We want to know at what biaxial strain in the (0001) plane the mean nearest-neighbour distance of Si (P6_3/mmc) comes to 2.364 Å, give or take 0.001 Å. To find out, we run SCC-DFTB in DFTB+. You can pick from 0, +1.2, +2.4 and +3.6 %, and no other settings are possible for the runs.

The first setting is +1.2 %, which gives 2.374 Å.

It helps to remember that stretching a crystal usually moves its atoms apart. Our value is too high, so 0 % is the next setting on the right side, and it gives 2.364 Å. That is close enough to 2.364 Å, and the search ends after two runs.